**Searching crystals of four elements for one with the wanted volume per atom**

Among 11 crystals of four elements, the aim was to find one whose volume per atom is 12.692 Å³, give or take 0.500 Å³. Each candidate was calculated in turn with PBE, using VASP 6.6.1.

We already have the mean atomic mass for all of them, as listed here.

\begin{tabular}{lrr}
\hline
candidate & structure & mean atomic mass (u) \\
\hline
GaIn3SbAs3 & R3m & 95.1 \\
Ba2ZrVO6 & P4/mmm & 51.3 \\
Si7Ge3Sn3C & Cm & 55.9 \\
Sr2ZnMoO6 & Fm-3m & 43.3 \\
Li4Co3RuO8 & R-3m & 27.1 \\
Mn3Fe2SiC & Cmcm & 45.2 \\
Ba2YCu5S6 & C2/m & 62.4 \\
Ti2TaSiC2 & P6\_3mc & 54.8 \\
ZrTi2Cr2N5 & R3m & 36.1 \\
LaAlGaAu3 & P2/m & 137.8 \\
ZrTaV2Co2 & Amm2 & 82.0 \\
\hline
\end{tabular}

Among crystals of four elements, a higher mean atomic mass usually goes with a larger volume per atom, at least in earlier results. That steered which candidates I picked. The first candidate was Ba2YCu5S6, with a volume per atom of 20.573 Å³. Since the result is above the target, I picked Li4Co3RuO8, whose mean atomic mass is lower, at 27.1 u. It came out at 8.616 Å³. Fitting a straight line to the last two results gives a mean atomic mass of 39.1 u or so for the target. Among the rest, ZrTi2Cr2N5 is closest at 36.1 u, and its value came to 9.771 Å³. A straight line through the last two results puts the target at a mean atomic mass of about 58.9 u. Of those left, Si7Ge3Sn3C comes nearest with 55.9 u, and it gave 22.316 Å³. Going by a straight line through the last two results, the target should lie at a mean atomic mass near 40.7 u. I chose Sr2ZnMoO6 (43.3 u), the closest of those not yet tried, and got 12.887 Å³. This crystal fits the target, so no further candidates needed checking.